**Finding the biaxial strain in its plane that gives ZrPI (single layer) a chosen film height**

In this example we want to find the biaxial strain in its plane at which the film height of ZrPI (single layer) comes to 3.136 Å, within 0.006 Å. We answer this with calculations using PBEsol in VASP 6.6.1. Only 0, +1, +2 and +3 % are available as settings for the runs, and any answer must be chosen from among them.

Our first calculation, at 0 %, yields 3.253 Å.

Since the first run sat at the edge of the available settings and its value was too high, all remaining candidates lie on one side. Of these, +1 % comes next, and it gives 3.213 Å.

Using a straight line through the last two points, we estimate that the target lies at about +2.9 %. The run at +3 %, the nearest available setting, yields 3.134 Å.

The result lies within the tolerance, which means the search is finished. Reaching 3.136 Å took three runs.